### Mean nearest-neighbour distance of Rb2CdCl4 (I4/mmm) as a function of thickness of a film with (100) faces

Calculations with PBEsol in GPAW 26.7.0 were used to find the thickness of a film with (100) faces giving Rb2CdCl4 (I4/mmm) a mean nearest-neighbour distance of 2.7378 Å, within 0.0008 Å. No runs were possible between or beyond the listed settings, which were 5.2, 7.8, 10.4 and 13 Å.

The run at 10.4 Å came first and gave 2.7475 Å. The value was too high. With only one run, the direction was unknown, so a second run followed at 13 Å, giving 2.7530 Å.

The last step had gone the wrong way, so the next run was made on the other side, at 5.2 Å. It gave 2.7373 Å. That met the target of 2.7378 Å within the tolerance, so the search stopped.